For SiO2 (C2/c), we seek the biaxial strain in the (001) plane at which the minimum direct gap comes to 7.41 eV within 0.01 eV, using HSE06 calculations in VASP. Before these calculations, the geometries were relaxed with PBE. Calculations are available only at -2.25, -1.5, -0.75 and 0 %, so the answer must be chosen from these settings.

The first run, at 0 %, gives 7.34 eV. The opening run, at the outermost setting, returned a value that is too low. The remaining candidates all lie on one side of it, so -0.75 % follows, with a result of 7.38 eV. From a linear estimate based on the last two runs, the target should lie near -1.31 %. The run at -1.5 %, the nearest available setting, gives 7.41 eV. This agrees with the target of 7.41 eV within the tolerance, so the search ends after three runs.

For reference, the runs described above are listed below in the order of execution.

```json
[
  {"strain (%)": 0, "minimum direct gap (eV)": 7.34},
  {"strain (%)": -0.75, "minimum direct gap (eV)": 7.38},
  {"strain (%)": -1.5, "minimum direct gap (eV)": 7.41}
]
```